Find one of 12 crystals that contain zirconium whose formation energy is -2.39 eV/atom, within 0.09 eV/atom. You compute the candidates one after another using PBE in GPAW.

Earlier calculations give the mean nearest-neighbour distance for every candidate. We collect these values in the following table.

```
candidate    structure  mean nearest-neighbour distance (Å)
ZrTi3Si3Ge          Pm                               2.5464
LuZrSb          I4/mmm                               3.0460
BaCaZrTiO6       F-43m                               2.1699
NaZrTiBiO6          Cm                               1.9808
ZrTaAlC          P-6m2                               2.3987
Ba3ZrRuSnO9       Amm2                               2.2131
ZrW2Mo            P2/m                               2.7631
ZrCu2Hg        Heusler                               2.7771
ZrHfTi2Se8        Cmm2                               2.5223
Zr2HfN3         P2_1/m                               2.2652
ZrHfN2F2         P-4m2                               2.2419
Zr2CoAg           Amm2                               2.6566
```

The choice follows a trend from earlier results for crystals that contain zirconium. Where the mean nearest-neighbour distance is larger, the formation energy is mostly higher as well.

The first candidate is LuZrSb, and its formation energy comes out as -0.73 eV/atom.

Too high, so you choose ZrHfTi2Se8, whose mean nearest-neighbour distance is smaller at 2.5223 Å. The calculation gives -1.08 eV/atom.

Since the value exceeds the target, Ba3ZrRuSnO9 comes next, with a smaller mean nearest-neighbour distance of 2.2131 Å. It gives -2.39 eV/atom.

The value is close enough to -2.39 eV/atom, so this crystal is the answer.